## Search over biaxial strain in the (100) plane for a given minimum direct gap of InB2N3 (Cmc2_1)

For InB2N3 (Cmc2_1), the biaxial strain in the (100) plane is varied until the minimum direct gap is within 0.04 eV of 1.31 eV. The runs use PBE+D4 in VASP. All structures had previously been relaxed with PBEsol. The available settings are limited to -1.5, -0.75, 0, +0.75 and +1.5 %.

At -0.75 %, the first calculation gives 1.12 eV. Since the result is too low and the direction of change is unknown from one point, a run at 0 % is added. It yields 0.92 eV.

A linear estimate based on the last two runs gives roughly -1.46 %. The next run uses -1.5 %, nearest to that, and yields 1.32 eV. This meets the target within the tolerance. The search ends after three runs.